Control of the volume per atom of V3GeN (Cmcm) by biaxial strain in the (001) plane

Calculations with PBEsol in Quantum ESPRESSO 7.5 were used to find the biaxial strain in the (001) plane at which V3GeN (Cmcm) has a volume per atom of 12.03 Å³, within 0.02 Å³. Runs can be performed at 0, +1.2, +2.4 and +3.6 %, and at no other setting.

The first run, at 0 %, gave 11.53 Å³. So far the result is too low. It is known that stretching a crystal usually gives it more volume. The search therefore moves to +2.4 %. There the value is 11.85 Å³. Drawing a straight line through the last two results gives about +3.7 % for the target. The closest setting available, +3.6 %, gave 12.02 Å³. This meets the tolerance. In total, the search required three runs.